### Finding the biaxial strain in the (001) plane that gives BaTi2O5 (C2/m) a chosen density

For BaTi2O5 (C2/m), we search for the biaxial strain in the (001) plane at which the density equals 4.967 g/cm³ within 0.008 g/cm³. All runs use SevenNet-0 in SevenNet. Only -3, -1.5, 0, +1.5 and +3 % are available as settings for the runs.

At -1.5 %, the first calculation yields 4.982 g/cm³.

We know that stretching a crystal usually lowers its density. With the current value too high, this points to 0 %, which yields 4.941 g/cm³.

Between the neighbouring settings -1.5 % and 0 % the result passes the target 4.967 g/cm³, but neither run lands within the tolerance. Of the two, -1.5 % gives the closer value, 4.982 g/cm³. Interpolating linearly, we place the target at roughly -1.0 %.